The aim was to find the biaxial strain in the (001) plane at which Sc4InN5 (Immm) attained a density of 5.32 g/cm³ within 0.02 g/cm³. Calculations were performed with PBEsol in VASP 6.6.1. Only the settings -1.5, 0, +1.5 and +3 % were available for the calculations.

A first calculation was performed at 0 % and yielded 5.28 g/cm³. The next step followed from the fact that stretching a crystal usually lowers its density. Given that the value so far was too low, −1.5 % was evaluated and produced 5.39 g/cm³. The search ended without a match. The neighbouring settings −1.5 % and 0 % bracketed the target of 5.32 g/cm³, yet both results were outside the tolerance. 0 % came closest, at 5.28 g/cm³, and a straight line between the two results reached the target at roughly −0.5 %.